Sought is the one among 14 crystals that contain zinc whose formation energy equals -2.26 eV/atom within 0.09 eV/atom. Each candidate is calculated in turn with SevenNet-l3i5 using SevenNet.

For each candidate, earlier calculations provide the mean nearest-neighbour distance:

| candidate | structure | mean nearest-neighbour distance (Å) |
|---|---|---|
| ZnHgF3 | R-3c | 2.19 |
| MgZnCd2O4 | P3m1 | 2.05 |
| Zn3CdO4 | Pm-3m | 2.24 |
| Zn3CdS3O | Amm2 | 2.24 |
| Mn2ZnNi4Si | R-3m | 2.42 |
| ZnAg2SnS4 | Ama2 | 2.42 |
| MgZnSi2O6 | Cm | 1.78 |
| Mg2Zn2Si4P5N3 | P1 | 2.01 |
| ZnSnAs2 | R3m | 2.54 |
| Li2ZnGeSe2S2 | Fmm2 | 2.35 |
| La4MgZnO8 | Cmmm | 2.14 |
| MgZnO2 | C2/m | 2.14 |
| KZn2Ga2 | P4/nmm | 2.81 |
| ZnPtSi | half-Heusler | 2.55 |

Earlier results for crystals that contain zinc show that those with a larger mean nearest-neighbour distance mostly also have a higher formation energy. This guides the choice of candidates. First comes Li2ZnGeSe2S2, whose formation energy comes out as -0.82 eV/atom. With the value above the target, Mg2Zn2Si4P5N3 is tried next for its smaller mean nearest-neighbour distance of 2.01 Å. The result is -0.50 eV/atom. For Mg2Zn2Si4P5N3, the value moved the wrong way despite the mean nearest-neighbour distance, which shows that the mean nearest-neighbour distance does not decide everything. The search continues from here. With the value above the target, MgZnSi2O6 is tried next for its smaller mean nearest-neighbour distance of 1.78 Å. The result is -2.31 eV/atom. Since the result falls within the tolerance of the target, this crystal is the answer and the search ends.